The question addressed is which of 9 crystals that contain tungsten has a maximum atomic spin moment of 0.87 μB, within 0.02 μB. The maximum atomic spin moment is calculated one candidate at a time with PBE in CP2K 2026.2. Relaxation of the crystal structures was carried out earlier with PBE+D3(BJ). Values of density of states near the Fermi level from earlier calculations are given below for each candidate.

| candidate | DOS within 0.2 eV of the Fermi level (states/eV per atom) |
|---|---|
| ReWSe2S2 (P3m1) | 0.48 |
| ReWTeSe3 (P3m1) | 0.48 |
| VWTe2S2 (P-6m2) | 0.35 |
| TiWTeS3 (P3m1) | 0.57 |
| ReWTeS3 (P3m1) | 0.43 |
| VWTeS3 (P3m1) | 0.39 |
| RuWO4 (P-6m2) | 0.61 |
| TiWTe2S2 (P-6m2) | 0.57 |
| VWS4 (R3m) | 0.29 |

In choosing candidates, use is made of earlier results for crystals that contain tungsten, in which a smaller maximum atomic spin moment was mostly found where the density of states near the Fermi level was higher.

A first calculation was made for TiWTeS3, giving 0.46 μB. To bring the result up, a candidate with a lower density of states near the Fermi level is needed. The next calculation is for VWTeS3, with a density of states near the Fermi level of 0.39 states/eV per atom, and gives 0.88 μB. This is the crystal that was looked for, and no further candidates are examined. In total, two runs were required.